Searching crystals that contain tantalum for a target band gap

Which of 12 crystals that contain tantalum has a band gap of 3.743 eV, within 0.200 eV? Candidates are calculated one at a time with HSE06 using VASP. The structures used here come from an earlier relaxation with PBEsol. The mean atomic mass is already known for each candidate. It is listed below.

| candidate | structure | mean atomic mass (u) |
|---|---|---|
| TaNbCu6Te8 | P-42m | 104.75 |
| Sr2TaGaO6 | Fm-3m | 52.19 |
| Li4TaNb2BiO12 | C2 | 39.77 |
| TaCu3S4 | P-43m | 62.48 |
| TaP | I4_1md | 105.96 |
| TaNb3As2P2 | Pmm2 | 83.93 |
| TaNbSe8 | P422 | 90.56 |
| Na2TaNbO6 | P4/mmm | 41.58 |
| TaNbAl2O8 | Cm | 37.98 |
| Ta2Se3 | P2_1/m | 119.76 |
| Li2TaVO6 | R3 | 34.18 |
| TaNbAg2O6 | R3 | 58.56 |

Candidates are chosen with one trend in mind. In earlier results for crystals that contain tantalum, those with a higher mean atomic mass mostly show a smaller band gap. For Na2TaNbO6, the first candidate, the band gap is 3.239 eV. The result is below the target. The next candidate should have a lower mean atomic mass. That is Li2TaVO6, at 34.18 u, which gives 3.745 eV. The result is within the tolerance of the target. This crystal is the answer, found after two runs.